# Volume per atom of SiGe3 (P-4m2) as a function of biaxial strain in the (001) plane

Calculations with PET-MAD-S 1.6 in UPET were used to find the biaxial strain in the (001) plane giving SiGe3 (P-4m2) a volume per atom of 21.37 Å³, within 0.04 Å³. No runs were possible between or beyond the listed settings, which were -3, -2, -1 and 0 %.

At 0 %, the first run gave 22.12 Å³. The result up to this point was too high, and stretching a crystal usually gives it more volume. The search therefore went on with -2 %, which gave 21.64 Å³. The last two runs, joined by a straight line, met the target near -3.1 %. The next run used -3 %, as near as was available, and gave 21.38 Å³. The result fell within the tolerance, and no further runs were needed.